For FeCoNiPt (Pmmm), I need the biaxial strain in the (001) plane that brings the Fermi velocity to 3.320 ×10⁵ m/s, within 0.008 ×10⁵ m/s. The runs use WC in FLEUR MaX-R8.1. The structures were relaxed beforehand with PBE. I have no settings other than -0.75, 0, +0.75 and +1.5 % to work with.

The first run, at 0 %, gives 3.440 ×10⁵ m/s. That is above the target. I cannot yet tell the direction, so I run +0.75 % as well. Result: 3.386 ×10⁵ m/s. A straight line through the last two runs reaches the target at about +1.67 %. The nearest setting available is +1.5 %, which gives 3.318 ×10⁵ m/s. This is within tolerance: 3.318 ×10⁵ m/s at +1.5 %, after three runs.